Choosing the strain along [010] under uniaxial stress for a set mean nearest-neighbour distance in Co7Ru (Amm2)

At which strain along [010] under uniaxial stress does the mean nearest-neighbour distance of Co7Ru (Amm2) reach 2.477 Å, within 0.003 Å? Calculations with SevenNet-l3i5 in SevenNet answer this. The available settings are limited to -1, 0, +1 and +2 %.

The search starts at 0 %. The result is 2.484 Å.

So far the value is too high. It is known that stretching a crystal usually moves its atoms apart. This points to -1 % as the next setting. The result is 2.467 Å.

Neither -1 % nor 0 % gives a result within the tolerance. They are neighbours, and 2.477 Å lies between their results. The nearest is 0 %, with 2.484 Å. A straight line between the two reaches the target at about -0.4 %.